We search 15 crystals that contain indium for a band gap of 1.3 eV, with a tolerance of 0.1 eV, calculating one candidate at a time with HSE06 in PySCF 2.15.1. The crystal structures had been relaxed with PBEsol before these calculations were carried out. The following table gives the known mean atomic mass for each candidate.

| candidate | structure | mean atomic mass (u) |
|---|---|---|
| GaInAsP | P3m1 | 72.61 |
| ScInN2 | P4/mmm | 46.95 |
| Al2In2Sb3As | Amm2 | 90.48 |
| InAlSb2 | Pmn2_1 | 96.33 |
| GaInSb2 | P-4m2 | 107.02 |
| AlGa2InSb4 | P3m1 | 96.04 |
| InAlSb2 | P3m1 | 96.33 |
| CuInS2 | I-42d | 60.62 |
| CsInSe2 | I4/mcm | 101.42 |
| In4SbAsP2 | P-4m2 | 89.74 |
| Ga3InAs4 | P-4m2 | 77.96 |
| GaInSb2 | P3m1 | 107.02 |
| LiInS2 | P3m1 | 46.47 |
| In2SbAs | P-4m2 | 106.58 |
| YScAlInN4 | Pmm2 | 41.46 |

For crystals that contain indium, previous calculations suggest that as the mean atomic mass rises, the band gap tends to fall. We choose the next candidate on that basis.

Our first candidate, GaInSb2 (P-4m2), gives 0.2 eV. The result is below the target, so we move to a crystal with a lower mean atomic mass. We choose Ga3InAs4 (77.96 u), which gives 0.8 eV. From a straight line through the two most recent results, we need a mean atomic mass of about 53.74 u. ScInN2, with 46.95 u, is the closest of the remaining candidates and gives 1.3 eV. The target of 1.3 eV is met within the tolerance, so this is the crystal we wanted.